### A search of crystals of space group Imm2 for a given band gap

We seek, among 10 crystals of space group Imm2, a crystal whose band gap is 0.30 eV to within 0.03 eV. Each candidate is calculated in turn using PBE+D3(BJ) in CP2K. Values of volume per atom for the candidates, known from earlier calculations, are given in the table.

| candidate | volume per atom (Å³) |
|---|---|
| Zn5Te2Se3 | 25.057 |
| B3SbP2 | 13.322 |
| Ga3Sb2As | 27.033 |
| Al5AsP4 | 20.762 |
| AlB7As8 | 18.606 |
| Ga5As3P2 | 21.959 |
| In3SbP2 | 28.727 |
| Al3SbP2 | 22.910 |
| Ga3SbP2 | 22.964 |
| Al2Ga2InSb5 | 30.354 |

Earlier results for crystals of space group Imm2 show that those with a larger volume per atom mostly have a smaller band gap. This guides the choice of the next candidate.

The first run concerns Al5AsP4 and gives 1.47 eV. The value exceeds the target, so the choice moves to a larger volume per atom. Al2Ga2InSb5 (30.354 Å³) gives 0.31 eV. This crystal is the one sought, and the search ends.